The question is which biaxial strain in the (001) plane gives Al2CuRh (P4/mmm) a density of 7.078 g/cm³, with a tolerance of 0.007 g/cm³. PET-OMAD-S calculations in UPET 0.3.1 settle it. The available settings are -2, -1, 0, +1 and +2 %. No other setting can be run.

A first run at +2 % yields 6.972 g/cm³.

It is known that stretching a crystal usually lowers its density. Because the current value is too low, the next run used 0 % and obtained 7.042 g/cm³.

Drawing a straight line through the last two results puts the target near −1.0 %. The run at −1 %, the nearest setting, gives 7.074 g/cm³.

This is within the tolerance. The search is complete after three runs.